**Finding a crystal with a chosen mean nearest-neighbour distance among crystals of space group Imm2 that contain oxygen**

Question: which of 11 crystals of space group Imm2 that contain oxygen has a mean nearest-neighbour distance of 2.1392 Å, within 0.0100 Å? The mean nearest-neighbour distance is calculated one candidate at a time with MACE-MPA-0 in MACE. Candidates with their known mean atomic mass:

\begin{tabular}{lr}
\hline
candidate & mean atomic mass (u) \\
\hline
SrRu2PbO6 & 59 \\
EuGd2O3 & 86 \\
HfSi2GeO8 & 36 \\
Mg2ZnHgO4 & 47 \\
TiTa2NbO8 & 53 \\
BaRu2PbO6 & 64 \\
ZrHfTi2O8 & 41 \\
ZrHfTiO6 & 46 \\
CaRu2PbO6 & 55 \\
LuYAl2O6 & 41 \\
Sr6GeCO2 & 64 \\
\hline
\end{tabular}

The choice of candidates follows a trend seen earlier for crystals of space group Imm2 that contain oxygen. Those with a higher mean atomic mass mostly have a larger mean nearest-neighbour distance.

First candidate: LuYAl2O6, mean nearest-neighbour distance 1.9642 Å. Too low, so a crystal with a higher mean atomic mass is next: CaRu2PbO6 (mean atomic mass 55 u). It gives 2.0959 Å. A straight line through the last two results puts the target at a mean atomic mass of about 60 u. Nearest remaining: SrRu2PbO6 (59 u), which gives 2.1149 Å. To bring the value up, BaRu2PbO6 is chosen for its higher mean atomic mass (64 u). Result: 2.1422 Å. The result is close enough to 2.1392 Å, and the search ends with this crystal.